We searched for the isotropic strain that brings the shortest interatomic distance of BN (wurtzite) to 1.566 Å within 0.002 Å, calculating each setting with PBE in the unnamed plane-wave code. Calculations are available only at -3, -2.4, -1.8, -1.2, -0.6 and 0 %, so the answer is limited to these settings.

At -1.8 %, the starting point, the result is 1.539 Å. Given that stretching the lattice lengthens the bonds, a value that is too low points toward 0 %, and the run there gave 1.567 Å. With this the target of 1.566 Å is met within the tolerance, and the search is complete. By interpolation between the runs, 1.566 Å itself corresponds to about -0.064 %.